Matching a wanted elastic constant C33 within a set of crystals of space group R-3m

Which of 15 crystals of space group R-3m has an elastic constant C33 of 123 GPa, within 10 GPa? We calculate the elastic constant C33 one candidate at a time with MACE-MPA-0 in MACE. The table below lists the mean nearest-neighbour distance for each candidate, taken from earlier calculations.

```
candidate    mean nearest-neighbour distance (Å)
Sn8Sb4BrCl3                               3.0982
ZrVN2                                     2.1548
Li2Mn3CdO8                                1.9390
MgAl2N2                                   2.0140
CsLi6BiO6                                 2.1144
VCdN2                                     2.1471
Zn2Al3GaO8                                1.9475
ZrCuN2                                    2.2216
Cd2SeS                                    2.7955
MgGa2P2                                   2.4925
SiSn                                      2.5508
AgMo                                      2.7734
Na5AuSb2                                  3.0107
Zn2AlGa3O8                                1.9724
Mn2CdFe4Ge                                2.4307
```

Among crystals of space group R-3m, a larger mean nearest-neighbour distance has mostly gone with a lower elastic constant C33 in earlier results, and this guides which candidate we try. The calculation for VCdN2, our first candidate, gives an elastic constant C33 of 266 GPa. That result is too high, so a crystal with a larger mean nearest-neighbour distance comes next: SiSn, whose mean nearest-neighbour distance is 2.5508 Å. It gives 126 GPa. This crystal meets the target, and the search ends after two runs.